For BN (wurtzite), we want to find the share of N replaced by P at which the lattice parameter c comes to 4.99 Å, within 0.06 Å. We answer this with calculations using GFN1-xTB in tblite 0.8.0. Before we look for an answer, keep in mind that calculations can only be run at a fixed set of settings, namely 0, 16.7, 66.7, 83.3 and 100 %.

The search starts at 16.7 %, where the result is 4.41 Å. The value is below the target. With only one result, we do not yet know which direction raises it, so we try 0 % next and get 4.21 Å. A linear estimate from the last two runs puts the target at about 65 %. The nearest setting we can use is 66.7 %, which gives 4.96 Å. That result lies within the tolerance, and we can stop here. The search took three runs.